## On the strain along [110] under uniaxial stress required for a given volume per atom of ZrHfO4 (P-4m2)

Calculations with PET-OMat-S+D3(BJ), performed in UPET, are used to determine the strain along [110] under uniaxial stress at which ZrHfO4 (P-4m2) attains a volume per atom of 11.260 Å³, to within 0.010 Å³. The set of settings at which calculations were possible is limited to 0, +1, +2 and +3 %.

The starting point is +1 %, for which the calculation returns 11.233 Å³. The search has so far produced a value that is too low. As stretching a crystal usually gives it more volume, the next run is made at +2 %, which returns 11.305 Å³. Between the adjacent settings +1 % and +2 % the result passes the target of 11.260 Å³, but neither lies within the tolerance. The nearest result is that of +1 %, namely 11.233 Å³. By linear interpolation, the target would be reached at about +1.4 %.